Using PBEsol in VASP, we looked for the biaxial strain in the (0001) plane at which the minimum direct gap of Zn2Cd2SeS3 (P3m1) comes to 0.824 eV, allowing a deviation of 0.010 eV. The available runs are restricted to -3, -1.5, 0, +1.5 and +3 %, and intermediate settings were not computed.

The search began at +1.5 %, where the value is 0.790 eV. Since the value is too low and one run cannot tell which way to go, we checked +3 % as well and found 0.829 eV. This lies within the tolerance around the target of 0.824 eV, so the search ends after two runs. By interpolation between the runs, 0.824 eV itself corresponds to about +2.81 %.